### The strain along [100] under uniaxial stress at which Mn2Zn4FePt (Pmmm) reaches a target volume per atom

We determine the strain along [100] under uniaxial stress for which the volume per atom of Mn2Zn4FePt (Pmmm) equals 13.771 Å³ within 0.008 Å³, and we do so by running PET-OMat-S calculations in UPET. We can only run the calculations at -1, 0, +1 and +2 %.

At 0 %, our first run yields 13.825 Å³. So far the result is too high. We know that stretching a crystal usually gives it more volume. This points to -1 %, which yields 13.766 Å³. This meets the target of 13.771 Å³ within the tolerance, and the search finishes after two runs. An interpolation between the runs gives about -0.92 % as the setting for exactly 13.771 Å³.